The aim here is to find the pressure that gives Cd4Te2SeS (Pm) a density of 5.576 g/cm³ within 0.010 g/cm³. All calculations were done with PET-MAD-S 1.6 in UPET. Only 0, 0.5, 1 and 2 GPa can be used as settings.

At 0 GPa, the first calculation yields 5.460 g/cm³.
I found the value to be too low. As pressure raises the density, the next setting to try was 1 GPa, and it gave 5.580 g/cm³.
This is within the tolerance of the target, so I stopped the search here.